The aim is to find, among 11 crystals that contain barium, one with a formation energy of -3.297 eV/atom, within 0.100 eV/atom. Candidates are calculated one by one with rSCAN in VASP. The table lists the volume per atom for each candidate, taken from earlier calculations.

```
candidate           volume per atom (Å³)
Ba2TiSnO6 (P4mm)                  13.505
Ba4PbO5 (I4/m)                    20.363
BaSrHf2O6 (Fm-3m)                 14.092
Ba2ScNbO6 (P4/mmm)                14.151
BaRu2As2 (I4/mmm)                 21.489
BaTiO3 (P4mm)                     13.030
BaNi2As2 (I4/mmm)                 20.032
BaCaHf2O6 (Amm2)                  13.979
BaCa3Sb2O (I4mm)                  28.596
Ba2TaAlO6 (P4/mmm)                12.940
Ba2ZrSnO6 (Fm-3m)                 14.433
```

Among crystals that contain barium, earlier results link a larger volume per atom to a higher formation energy in most cases. The search uses this.

Candidate one is BaCa3Sb2O, at -1.862 eV/atom. Above the target. Next is BaRu2As2, whose volume per atom is smaller at 21.489 Å³, giving -0.805 eV/atom. Against the rule of thumb, BaRu2As2 lands further from the target. The volume per atom alone does not decide the outcome, and the search continues. Since the result lies above the target, Ba2TaAlO6 comes next, with a smaller volume per atom of 12.940 Å³. Its value is -3.255 eV/atom. The search ends here. This crystal meets the target of -3.297 eV/atom.